Which pressure gives KNaO (half-Heusler) a volume per atom of 14.23 Å³ within 0.20 Å³? Calculations with PBEsol in GPAW 26.7.0 answer this. Calculations are available only at 0, 5, 10, 15 and 20 GPa.

The first run, at 0 GPa, gives 17.99 Å³. The current value is too high. It is known that pressure lowers the volume per atom. Accordingly, 10 GPa comes next and yields 15.04 Å³. A straight line through the last two results puts the target near 12.7 GPa. We run the nearest available setting, 15 GPa, and get 14.19 Å³. This is within the tolerance, so the search ends after three runs.